## Selection among crystals that contain carbon by effective hole mass

The target is an effective hole mass of 1.952 mₑ, with a tolerance of 0.090 mₑ, and the candidates are 14 crystals that contain carbon. Their effective hole mass is calculated individually with r2SCAN in GPAW 26.7.0.

For each candidate, the table below gives the minimum direct gap obtained in previous calculations.

| candidate | structure | minimum direct gap (eV) |
|---|---|---|
| Si5SnC6 | Cm | 2.94 |
| MgAl2C2 | P-3m1 | 3.44 |
| Ca2HgC3N6 | C2/m | 2.27 |
| GeSnC2 | Cm | 2.23 |
| CaHgC2O6 | R-3 | 3.47 |
| CaAs2C | R-3m | 0.92 |
| CsPbHCO3 | P-6m2 | 1.48 |
| SnP2H5CI3 | Amm2 | 1.61 |
| Sc2H2C | I-4m2 | 1.77 |
| Li2CN2 | I4/mmm | 4.05 |
| Si2GeCO8 | C2 | 5.40 |
| Ti3Si5C8 | P-4 | 1.32 |
| Si7SnC8 | P3m1 | 2.95 |
| Na2CO3 | C2/m | 4.89 |

In earlier results for crystals that contain carbon, the minimum direct gap and the effective hole mass mostly rise together, a larger minimum direct gap corresponding to a larger effective hole mass. This trend directs the search.

1. The search begins with MgAl2C2. Its effective hole mass is 0.604 mₑ.
2. Too low a result calls for a larger minimum direct gap. The candidate Si2GeCO8, at 5.40 eV, gives 2.543 mₑ.
3. A straight line through the two latest results reaches the target at a minimum direct gap near 4.80 eV. With 4.89 eV, Na2CO3 is the nearest remaining candidate and gives 3.039 mₑ.
4. The rule of thumb fails for Na2CO3, whose result moved away from the target. Factors other than the minimum direct gap evidently contribute, and further candidates are examined. Being above the target, the result points to a crystal with a smaller minimum direct gap. For CaHgC2O6, with 3.47 eV, the calculation gives 1.892 mₑ.

With this result the search among the crystals is complete, after four runs.